We ask at which pressure the band gap of Al2CdS4 (I-4) reaches 3.07 eV, within 0.02 eV, and answer this with PBE calculations in GPAW 26.7.0. Runs are available at 0, 2, 4 and 6 GPa and at no other settings.

Our first calculation was done at 6 GPa. It yields 3.14 eV. Because the first run was already at a limit of the range and came out too high, the remaining choices all fall on one side. 2 GPa was next in line and produced 2.92 eV. Following a straight line through the two most recent runs, we expect the target around 4.7 GPa. At 4 GPa, the nearest available setting, we obtain 3.06 eV. This is close enough to 3.07 eV to satisfy the tolerance, and the search stops at this point.